The question now is which of 13 films that contain gallium has an ionisation energy of 5.077 eV, to within 0.040 eV. I calculate the ionisation energy with PBEsol in GPAW 26.7.0, one candidate at a time. I should add that the structures themselves were relaxed earlier with PBE, not with the method used for these values.

For each candidate the band gap is already available from earlier calculations. I list them here.

```
candidate,crystal structure,film,band gap (eV)
Ga2O3(100),C2/m,18.2 Å,1.9
GaAuAsP(11-20),R3m,5.8 Å,0.3
Al2GaInP4(010),Cm,6.0 Å,0.5
AlGa2As2P(010),Imm2,8.0 Å,1.1
AlGa2SbP2(100),I-4m2,8.1 Å,0.6
Al3Ga2As5(100),–,"8 Å, As at the surface",1.1
Al4GaAs5(100),Imm2,6.1 Å,0.3
Ga5Sb3As2(110),–,"11 Å, As at the surface",0.3
Al4GaAs2P3(100),Imm2,7.9 Å,1.3
CaGa2As2(11-20),R-3m,8.1 Å,0.2
Ga2SbAs(11-20),P3m1,10.6 Å,0.7
AlGaSbP(11-20),R3m,6.2 Å,0.1
Ga3SbAsP(100),Imm2,8.2 Å,0.7
```

Earlier results for films that contain gallium show that those with a larger band gap mostly have a higher ionisation energy. I use this to guide my choice. To begin, I calculate Al2GaInP4(010) and obtain an ionisation energy of 5.434 eV. Too high, then. I move to GaAuAsP(11-20), whose band gap is smaller at 0.3 eV, and get 5.075 eV. That meets the target 5.077 eV within the tolerance, so the search ends with this crystal.